For SiO2 (P3_221), the biaxial strain in the (0001) plane is sought at which the minimum direct gap comes to 7.879 eV, with a tolerance of 0.010 eV. Each run is an HSE06@PBE calculation in GPAW 26.7.0. The geometries had been optimized with PBEsol prior to the calculations reported here. Calculations are available only at -2.4, -1.2, 0, +1.2 and +2.4 %.

A first calculation at 0 % yields 7.971 eV.
The result lies above the target. To find out which way to move, a second run is made at -1.2 %, giving 8.019 eV.
A linear estimate from the last two runs places the target near +2.3 %. The closest setting that can be used is +2.4 %, and it yields 7.857 eV.
Because the target lies between the values at 0 % and +2.4 %, the search continues at +1.2 %, where the result is 7.916 eV.
The neighbouring settings +1.2 % and +2.4 % give results on either side of 7.879 eV, both outside the tolerance. No setting in the search satisfies it. The best available is +2.4 %, with 7.857 eV, while a linear estimate puts the target at about +2.0 %.